Which of 8 crystals of space group P-43m has a band gap of 1.95 eV, within 0.05 eV? To answer this, we calculate the band gap of one candidate after another with HSE06 in VASP. The structures on which these results rest had been relaxed with LDA beforehand.

We have at our disposal the mean atomic mass of each candidate, listed in the table below.

| candidate | mean atomic mass (u) |
|---|---|
| GaIn3P4 | 67.3 |
| Ca4SiI4 | 77.3 |
| Ga4PN3 | 44.0 |
| GaIn3Sb4 | 112.7 |
| Al4As3P | 45.5 |
| GaAl3N4 | 25.8 |
| Sn3As4 | 93.7 |
| GaIn3As4 | 89.2 |

Earlier results for crystals of space group P-43m show that those with a higher mean atomic mass mostly have a smaller band gap. This guides the choice of the next candidate.

Starting with Ca4SiI4, we obtain 1.13 eV. Since the value is too low, the next candidate should have a lower mean atomic mass. We choose GaIn3P4 (67.3 u), which gives 1.88 eV. This is too low, so a crystal with a lower mean atomic mass is taken next: Al4As3P, with a mean atomic mass of 45.5 u. It gives 1.98 eV. The result matches the target of 1.95 eV within the tolerance, so this is the crystal we were looking for.